Finding the share of Hg replaced by Zn at which Hg4Te3S (Pmm2) reaches a target volume per atom

The aim of this numerical experiment is to find the share of Hg replaced by Zn at which the volume per atom of Hg4Te3S (Pmm2) reaches 30.42 Å³, within 0.30 Å³, using PBEsol calculations in the unnamed code. Within the present set of calculations, the setting can take only the values 0, 25, 50, 75 and 100 %, and values in between are not accessible.

The first run, at 75 %, gives 27.10 Å³. The first value is below the target, and to learn which direction to take, we perform a second run at 50 %, where the result is 28.59 Å³. A linear estimate based on the two latest runs puts the target near 19 %. Running at 25 %, the nearest available setting, we obtain 30.35 Å³. This lies within the tolerance around the target of 30.42 Å³, so the search ends here after three runs.